The question to be answered is which of 10 crystals that contain sulfur has a maximum zone-centre phonon frequency without LO shift of 622.8 cm⁻¹, within 9.0 cm⁻¹. The maximum zone-centre phonon frequency without LO shift is calculated for one candidate at a time with PBEsol in VASP 6.6.1.

For each candidate, the volume per atom has been calculated previously. These values are collected in the table.

```
candidate   structure  volume per atom (Å³)
Mg4CdS5           R3m                22.983
Zn3Cd2TeS4        R3m                22.923
Na6SeS2        I4/mmm                23.935
Mg2SeS         Pmn2_1                24.240
Zr3HfS8         P-4m2                19.930
Sc2TeS2          Immm                24.176
Be2Cd3Se4S      I-4m2                22.546
Sc2SO2         I4/mmm                13.751
Cd2TeS         P6_3mc                29.298
HfZnCu2S4       I-42m                19.226
```

Among crystals that contain sulfur, a larger volume per atom has mostly been found to go with a lower maximum zone-centre phonon frequency without LO shift. The choice of candidates is guided accordingly. For Mg2SeS, taken first, the maximum zone-centre phonon frequency without LO shift comes out as 340.7 cm⁻¹. This is too low, so a crystal with a smaller volume per atom is taken next: Sc2SO2, whose volume per atom is 13.751 Å³. It gives 625.6 cm⁻¹. This crystal meets the target within the tolerance, and no further candidates are examined after two runs.